Among 9 phosphorus-doped crystals, we seek one whose substitution energy is 3.605 eV, within 0.200 eV. Calculations with r2SCAN in the unnamed code check the candidates one at a time. For each candidate, the change in volume per atom comes from earlier calculations. They are listed here.

| candidate | crystal structure | defect | change in volume (%) |
|---|---|---|---|
| TiBi2O5 | Cmc2_1 | P-doped, cell of 32 atoms | 4.366 |
| ZnHg3Se2S2 | Pmm2 | P-doped, cell of 32 atoms | −0.274 |
| AgSbS | Pnma | P-doped, cell of 24 atoms | −0.538 |
| AlIn5As6 | Cm | P-doped, cell of 24 atoms | −0.828 |
| Ca2Ga2O5 | Ima2 | P-doped, cell of 36 atoms | 6.511 |
| Ti4C3N | R-3m | P-doped, cell of 32 atoms | 3.661 |
| CdHgTeS | P-4m2 | P-doped, cell of 32 atoms | −0.396 |
| BeCd3S4 | P-43m | P-doped, cell of 32 atoms | 0.149 |
| Cd5HgS6 | P3m1 | P-doped, cell of 36 atoms | 0.091 |

The choice follows a trend seen in earlier results for phosphorus-doped crystals. In these crystals, the substitution energy mostly rises with the change in volume per atom. A larger change in volume per atom usually means a higher substitution energy.

The search begins with P-doped Ca2Ga2O5. The calculation gives 7.167 eV.

To bring the value down, we need a smaller change in volume per atom. P-doped Ti4C3N has 3.661 % and gives 3.468 eV.

This crystal is the one that was sought, and the search stops.